At which strain along [001] under uniaxial stress does SnS (Pnma) reach a transverse strain of 0.287 %, within 0.060 %? PBEsol calculations in VASP answer this. Runs can be made at -2, -1, +1 and +2 % only.

A first run at +1 % yields -0.295 %. Value too low. Since a crystal that is stretched in one direction usually shrinks across it, next: -1 %, giving 0.313 %. This matches 0.287 % within the tolerance. The search ends after two runs. An interpolation between the runs gives about -0.91 % for exactly 0.287 %.